Finding the strain along [0001] under uniaxial stress that gives Sc3InN4 (R-3m) a chosen mean nearest-neighbour distance

At which strain along [0001] under uniaxial stress does the mean nearest-neighbour distance of Sc3InN4 (R-3m) equal 2.233 Å, within 0.001 Å? Calculations with PET-MAD-S 1.6 in UPET 0.3.1 settle it. Only -4.5, -3, -1.5 and 0 % can be used. Other settings are not available for runs.

At 0 %, the first calculation gives 2.250 Å.

So far the result is too high. Since stretching a crystal usually moves its atoms apart, the search moves to -1.5 %. That run gives 2.244 Å.

The last two runs suggest, on a straight line, a setting of about -4.3 %. The nearest available one is -4.5 %. At -4.5 %, the value is 2.233 Å.

The result meets the target of 2.233 Å within the tolerance. The search stops after three runs.